### Screening of crystals that contain antimony by minimum direct gap

Sought: a crystal among 10 crystals that contain antimony whose minimum direct gap is 0.17 eV, within 0.03 eV. The minimum direct gap is obtained with PBE in GPAW 26.7.0, for one candidate at a time. Relaxation of the crystal structures had been carried out with rev-vdW-DF2 in advance. The following table gives the known mean atomic mass of each candidate.

| candidate | mean atomic mass (u) |
|---|---|
| CuSn2SbCl8 (P4mm) | 58.9 |
| ScGeSb3Te7 (P3m1) | 114.7 |
| ScGe2SbSe5 (P3m1) | 78.5 |
| Sb2TeSe2 (R-3m) | 105.8 |
| CuSn2SbF8 (P4mm) | 47.9 |
| Sn2SbS2Cl3 (Cmc2_1) | 66.2 |
| Sn2BiSb3Te8 (Cm) | 130.9 |
| CuSn2SbBr8 (P4mm) | 88.5 |
| Ge2Sb2S5 (P-3m1) | 61.0 |
| Sb2TeO2 (R3m) | 80.6 |

A trend known from earlier results for crystals that contain antimony was used: a higher mean atomic mass mostly goes with a smaller minimum direct gap. The calculation for the first candidate, Ge2Sb2S5, yields 0.38 eV. Since the value is too high, a candidate with a higher mean atomic mass is chosen. ScGe2SbSe5 (78.5 u) gives 0.66 eV. Against expectation, ScGe2SbSe5 gives a value further from the target. The mean atomic mass thus does not account for everything, and further candidates are calculated. With the result too high, Sb2TeSe2 is taken next, as its mean atomic mass of 105.8 u is higher. It gives 0.18 eV. The target 0.17 eV is thereby met, so this crystal was taken as the one looked for.